At what strain along [0001] under uniaxial stress does ScTe (NiAs type) have a c-axis Drude plasma energy of 3.796 eV, within 0.002 eV? Calculations with PBEsol in the unnamed plane-wave code answer this. Runs exist for -2.4, -1.2, 0, +1.2 and +2.4 % only.

The search begins at 0 %, with a result of 3.754 eV. Since one run cannot show the direction, a second is made at −1.2 % after this low value. It returns 3.791 eV. Moving further in the same direction, to −2.4 %, gives 3.795 eV. The search is complete after three runs, since the result lies within the tolerance.